Which of 12 crystals of space group Pmm2 has a Debye temperature of 413 K, within 6 K? We calculate the Debye temperature with EAM in LAMMPS, one candidate at a time.

The mean atomic mass is already known for every candidate. Here it is:

\begin{tabular}{lr}
\hline
candidate & mean atomic mass (u) \\
\hline
Fe2Co2Ni3Pt & 75.1 \\
TiAl3 & 32.2 \\
CoAgAu2 & 140.2 \\
CoCuAg2 & 84.6 \\
CoCu5AgPt & 85.0 \\
Fe3NiPdPt & 88.0 \\
Fe2NiPd & 69.2 \\
Fe2Ni3Pd2Pt & 87.0 \\
Fe3Ni4Pd4Pt & 85.3 \\
Fe3Co2Ni7 & 58.0 \\
FeCo2Pt & 92.2 \\
CoAg3 & 95.6 \\
\hline
\end{tabular}

Earlier results for crystals of space group Pmm2 show that those with a higher mean atomic mass mostly have a lower Debye temperature. We use this to guide the choice.

First up is Fe3NiPdPt, with a Debye temperature of 287 K.

The result is too low. We move to a lower mean atomic mass and take Fe3Co2Ni7 (58.0 u). It gives 411 K.

This is the crystal we were looking for.